This search looked for the biaxial strain in the (001) plane at which FeCo (CsCl type) had a volume per atom of 10.967 Å³, within 0.010 Å³. All runs used PBEsol in VASP. The available settings were -3, -2, -1 and 0 %, and no runs were made at other values.

A first run was made at -3 %. It gave 10.733 Å³.
Because stretching a crystal usually gives it more volume, a value that was too low pointed towards -1 %. The run at -1 % gave 10.874 Å³.
The last two runs, joined by a straight line, pointed to about +0.3 %. The next run was therefore made at 0 %, the nearest available setting, and gave 10.964 Å³.
This was close enough to the target, and we stopped the search at that point.